Search over 9 crystals that contain gallium. Target volume per atom: 23.14 Å³ within 0.50 Å³. Each candidate is a separate PBEsol calculation in VASP. Each candidate's mean atomic mass is known in advance:

```
candidate    structure  mean atomic mass (u)
Al2GaN3           Immm                  27.6
Cs3GaO3           C2/m                  73.8
LuGa2BiO6       P4/mmm                  61.9
GaFe2Ru        Heusler                  70.6
ScGa2InSe6          R3                  77.3
Al2Ga5Sb4P3        R3m                  70.2
Mn6GaSnC2       P4/mmm                  54.2
Al2GaN3             Pm                  27.6
YAl2GaO6            R3                  30.9
```

Known trend for crystals that contain gallium: mean atomic mass and volume per atom mostly rise together. The choice of candidates follows this.

Candidate 1 is YAl2GaO6. The calculated volume per atom is 10.01 Å³. Too low. So the next pick has a higher mean atomic mass. Cs3GaO3, with 73.8 u, gives 22.70 Å³. This crystal fits. The search is complete after two runs.